Finding the pressure at which the mean nearest-neighbour distance of Ca2Zn3O5 (Immm) is 2.0519 Å, within 0.0030 Å, took several PBEsol calculations in SIESTA, which I describe below. The settings open to us are 0, 4, 8 and 16 GPa, and no other values can be run.

The first run, at 0 GPa, gave 2.0763 Å.

The value so far was too high, and since pressure usually brings the atoms closer together, the next setting had to lie on the side that corrects this. I chose 8 GPa, which gave 2.0501 Å.

Since this lies within the tolerance, the search was complete after two runs.

An interpolation between the runs puts exactly 2.0519 Å at around 7.45 GPa.